**Dependence of the lattice parameter b of TiSi2 (Cmcm) on the share of Si replaced by Sb and choice of a working point**

Target: a lattice parameter b of 15.0931 Å for TiSi2 (Cmcm), within 0.0800 Å, reached by adjusting the share of Si replaced by Sb. Method: r2SCAN, in VASP 6.6.1. Calculations are available only at the following settings: 0, 5, 12.5 and 25 %.

Run 1 is made at 12.5 %. It gives 14.0695 Å.

This is too low. One run does not show which way to move, so a second run is made at 5 %. It gives 13.7282 Å.

This went the wrong way. A run on the opposite side, at 25 %, gives 15.0515 Å.

The deviation from the target is now within the tolerance. The search therefore ends after three runs.